## Tuning the in-plane stress of Sb2O5 (P2_1/c) by biaxial strain in the (100) plane

Runs with r2SCAN in the unnamed code are used to pin down the biaxial strain in the (100) plane at which the in-plane stress of Sb2O5 (P2_1/c) equals 3.5 GPa, to within 0.5 GPa. We can run at -1.6, -0.8, +0.8 and +1.6 % and at no other settings.

A first calculation at +0.8 % comes out at 2.7 GPa. +1.6 % was chosen next because more stretching needs more tensile stress and the last value was too low. It comes out at 5.1 GPa. No setting hits the target. +0.8 % and +1.6 % are neighbours and 3.5 GPa lies between their results, but neither is within the tolerance. Closest is +0.8 % at 2.7 GPa. A straight line between the two reaches 3.5 GPa at about +1.07 %.